### Data on AlNi (CsCl type): density versus share of Al replaced by In

The aim here is to find the share of Al replaced by In at which the density of AlNi (CsCl type) reaches 7.334 g/cm³ within 0.200 g/cm³, using r2SCAN calculations in VASP. Runs are available at 0, 33.3, 66.7 and 100 % and at no other settings, which means the setting in question can only be one of these.

The first run, at 66.7 %, gives 8.506 g/cm³. Since the value is too high and one run cannot indicate the direction, a second calculation is carried out at 33.3 %, with a result of 7.360 g/cm³. This lies within the tolerance, so the search ends here after two runs.